Target: a volume per atom of 22.147 Å³ ± 0.060 Å³ for Mg2ZnCl6 (C2/m), by adjusting the biaxial strain in the (001) plane. Calculations: MACE-MPA-0+D3(BJ), MACE. Runs are restricted to -2, -1, 0, +1 and +2 %, and no other settings can be requested.

We start at 0 % and obtain 21.616 Å³.

The current result is too low, and stretching a crystal usually gives it more volume. The search therefore moves to +2 % and obtains 22.172 Å³.

This meets the target of 22.147 Å³ within tolerance, and the search ends after two runs in total.